For ScGaIn2O6 (R3), the biaxial strain in the (0001) plane giving a volume per atom of 12.25 Å³, within 0.04 Å³, is located through PBE calculations in VASP 6.6.1. The answer must come from runs at -3, -1.5, 0, +1.5 and +3 %, since these are the only settings that can be computed.

At 0 %, the result is 12.06 Å³.

The current value is too low, and stretching a crystal usually gives it more volume. The search therefore moves to +1.5 %. The result there is 12.26 Å³. With this result inside the tolerance, the search ends. It took two runs.